We look for the biaxial strain in the (001) plane that gives Si2GeSn (P-4m2) a minimum direct gap of 0.75 eV, within 0.01 eV. Each run is an HSE06 calculation in VASP. We did not relax the structures with the same method. The relaxation was done before, with PBE. Only the settings -1.5, -0.75, 0, +0.75 and +1.5 % can be used for the runs.

Run 1 is at −1.5 %. We get 0.88 eV. Our first run took an end setting. The value came out too high. So we can only move in one direction. We try −0.75 % and get 0.85 eV. We draw a straight line through the last two results. It meets the target at about +1.75 %. We run at +1.5 %, the closest setting we have, and get 0.62 eV.

A straight line through the last two runs reaches the target at about +0.23 %. The nearest available setting is 0 %. It gives 0.82 eV. A straight line through the last two points crosses the target near +0.52 %. The closest setting we can run is +0.75 %. It gives 0.75 eV. This is within the tolerance, so the search ends.

All runs are collected in the following table, in the order in which they were made.

```
strain (%)  minimum direct gap (eV)
−1.5                           0.88
−0.75                          0.85
1.5                            0.62
0                              0.82
0.75                           0.75
```